The task is to locate the biaxial strain in the (0001) plane for which the strain normal to the plane of W2MoN3 (P-6m2) equals 1.45 %, with a tolerance of 0.10 %. All runs use PET-MAD-S 1.6 in UPET. Runs can be carried out at -2, -1, +1 and +2 %, and at no other settings.

For the first run, at −1 %, the value obtained is 0.73 %. As the result is too low and a crystal that is stretched in a plane usually gets thinner across it, the search moves to −2 %. That run gives 1.39 %. Since the target of 1.45 % is met within the tolerance, the search stops here.